In-plane stress of Ga7SbAs6 (I-4m2) as a function of biaxial strain in the (001) plane

This part of the data set records a search for the biaxial strain in the (001) plane that brings the in-plane stress of Ga7SbAs6 (I-4m2) to 0.7 GPa, to within 0.1 GPa, using calculations with GFN1-xTB in tblite. Because runs are possible only at -1.6, -0.8, +0.8 and +1.6 %, any setting outside this list lies beyond what the data set can address.

At −1.6 %, the starting point, the calculation yields −1.4 GPa. The result up to here was too low. Given that more stretching needs more tensile stress, the appropriate next setting was −0.8 %, and it gave −0.7 GPa. Drawing a straight line through the two most recent results puts the target at about +0.80 %. The closest setting that can be used is +0.8 %, which gives 0.6 GPa. This meets the target of 0.7 GPa within the tolerance, and the search stopped after three runs in total.

The following table records each of the runs described above, kept in the order in which they were made.

| strain (%) | in-plane stress (GPa) |
|---|---|
| −1.6 | −1.4 |
| −0.8 | −0.7 |
| 0.8 | 0.6 |